Searching crystals of space group P4/mmm that contain palladium for a chosen Young's modulus

We ask which of 11 crystals of space group P4/mmm that contain palladium has a Young's modulus of 206.14 GPa, within 6.00 GPa. The Young's modulus is calculated with PET-OMat-S in UPET 0.3.1, one candidate at a time.

For each candidate, the table below lists the volume per atom obtained in earlier calculations.

```
candidate  volume per atom (Å³)
Mn2PdRh                  14.670
Ga2PdPt                  15.258
La2ZnPd                  25.899
Hg2Pd                    23.377
BaPd2Bi2                 27.998
V2FePd                   12.997
HfAlPd6                  15.506
AgPd2Sn                  17.255
Fe5Co3Pd2                12.441
Mn5Co4Pd                 12.319
Pd4SiGe                  16.307
```

Within crystals of space group P4/mmm that contain palladium, earlier results link a larger volume per atom to a lower Young's modulus in most cases, which offers a guide for the search.

A first calculation on Ga2PdPt yields 62.74 GPa. Since the value is too low, we move to a crystal with a smaller volume per atom, namely Mn5Co4Pd at 12.319 Å³. Its result is 207.42 GPa. This crystal is therefore the one being looked for, and the search stops.